**Finding the biaxial strain in its plane that gives Bi2BrClO2 (single layer) a specified mean nearest-neighbour distance**

For Bi2BrClO2 (single layer), the biaxial strain in its plane is sought at which the mean nearest-neighbour distance equals 2.5799 Å within a tolerance of 0.0020 Å. The calculations are done with r2SCAN in VASP. Calculations can be carried out only at the following settings: -2, -1, 0, +1 and +2 %.

Starting at +1 %, the calculation gives 2.6023 Å. The current value is too high. It is known that stretching a crystal usually moves its atoms apart, so the search continues with 0 %, which yields 2.5914 Å. Taking the last two runs and assuming a straight line, the target is expected near −1.1 %. The nearest possible setting is −1 %, and it gives 2.5810 Å. The target is thus met within the tolerance, and the search concludes after three runs.